The task is to find the biaxial strain in the (001) plane at which SiGeO4 (Cmmm) has a minimum direct gap of 3.04 eV, to within 0.02 eV. I use PBEsol in VASP 6.6.1 for the runs. The workflow only runs at a fixed set of settings, so I can choose among -2.25, -1.5, -0.75 and 0 % and no other values.

I start at −0.75 %, which gives 3.14 eV. This is too high. To learn which way to move, I run a second point at −2.25 %, which gives 3.37 eV. A straight line through the last two runs reaches the target at about −0.10 %. The nearest available setting is 0 %, which gives 3.04 eV. The value is within the tolerance, which completes the search in three runs.

I collect all of the runs in the following table, in the order in which they were made.

```
strain (%),minimum direct gap (eV)
-0.75,3.14
-2.25,3.37
0,3.04
```